The question is which strain along [110] under uniaxial stress brings the density of WB (I4_1/amd) to 15.76 g/cm³, within 0.01 g/cm³. Calculations with r2SCAN in VASP 6.6.1 answer it. Runs are possible only at -3, -2, -1 and 0 %.

Run one is at 0 %. It gives 15.59 g/cm³.

So far the result is too low. Since stretching a crystal usually lowers its density, the next setting is −1 %. It gave 15.67 g/cm³.

The linear estimate from the last two runs is about −2.1 %. The closest setting on offer is −2 %. The result is 15.76 g/cm³.

This matches the target within the tolerance. The search ends here.

For reference, each run from the steps above is listed here in sequence.

| strain (%) | density (g/cm³) |
|---|---|
| 0 | 15.59 |
| −1 | 15.67 |
| −2 | 15.76 |